Selecting from mercury-doped crystals by substitution energy

Among 13 mercury-doped crystals, the search looks for a substitution energy of 3.8 eV, within 0.1 eV. Each candidate is calculated in turn with r2SCAN in VASP.

Known distance to the site's neighbours of the candidates, from earlier calculations, is listed below.

| candidate | crystal structure | defect | mean distance to neighbours (Å) |
|---|---|---|---|
| CdTe | zinc blende | Hg-doped, cell of 32 atoms | 2.8503 |
| Ga2Au | antifluorite | Hg-doped, cell of 24 atoms | 2.7758 |
| ZnBeSi2As4 | I-4 | Hg-doped, cell of 32 atoms | 2.5639 |
| CdO | rock salt | Hg-doped, cell of 32 atoms | 2.4181 |
| NbAl3 | I4/mmm | Hg-doped, cell of 36 atoms | 2.8598 |
| InN | wurtzite | Hg-doped, cell of 36 atoms | 2.2965 |
| Ga5InN6 | P3m1 | Hg-doped, cell of 36 atoms | 2.2616 |
| BaCd11 | I4_1/amd | Hg-doped, cell of 24 atoms | 3.2444 |
| Sr2InPd2 | C2/c | Hg-doped, cell of 30 atoms | 2.8613 |
| YScInN3 | P3m1 | Hg-doped, cell of 24 atoms | 2.4411 |
| CdSe | wurtzite | Hg-doped, cell of 36 atoms | 2.6802 |
| Cu3PTe4 | I-42m | Hg-doped, cell of 32 atoms | 2.8318 |
| InAgS2 | I-42d | Hg-doped, cell of 32 atoms | 2.6429 |

Earlier results for mercury-doped crystals show that those with a larger distance to the site's neighbours mostly have a lower substitution energy. This guides the choice here.

For Hg-doped CdTe, the first candidate, the result is 0.8 eV.

Below the target. A smaller distance to the site's neighbours is tried with Hg-doped InN (2.2965 Å), which gives 3.8 eV.

This is the crystal that was sought, and the search ends.